This memo records a search among 15 sheets that contain sulfur for an electron affinity of 5.056 eV within 0.100 eV, calculating one candidate at a time with PBEsol in VASP 6.6.1.

For each candidate, band gap is already available from earlier calculations:

```json
[
  {"candidate": "Zr2Hf2TeSe3S4", "band gap (eV)": 0.00},
  {"candidate": "Bi6Sb2Se11S", "band gap (eV)": 0.68},
  {"candidate": "Hf3SnSe2S6", "band gap (eV)": 0.00},
  {"candidate": "HfSn3Se3S5", "band gap (eV)": 0.36},
  {"candidate": "Cu2MoS4", "band gap (eV)": 1.24},
  {"candidate": "Hf4PtSnS12", "band gap (eV)": 1.29},
  {"candidate": "Sn3S2O4", "band gap (eV)": 2.77},
  {"candidate": "Pt3Te4S2", "band gap (eV)": 0.44},
  {"candidate": "Al6Se5S", "band gap (eV)": 1.98},
  {"candidate": "Ge4SeS3", "band gap (eV)": 1.13},
  {"candidate": "ZrTiSeS2O3", "band gap (eV)": 0.45},
  {"candidate": "ZrHf2SnS8", "band gap (eV)": 0.87},
  {"candidate": "NbS2Br2", "band gap (eV)": 1.57},
  {"candidate": "Pb4Se3S", "band gap (eV)": 1.19},
  {"candidate": "Zr3TeS5", "band gap (eV)": 0.65}
]
```

The choice of candidate follows a trend seen in earlier results for sheets that contain sulfur. There, a larger band gap mostly comes with a smaller electron affinity.

1. First run: Zr3TeS5, giving 5.178 eV.
2. The result is above the target, so the next candidate has a larger band gap: Bi6Sb2Se11S, at 0.68 eV. It gives 5.059 eV.

Bi6Sb2Se11S gives 5.059 eV, which meets the target. Search complete.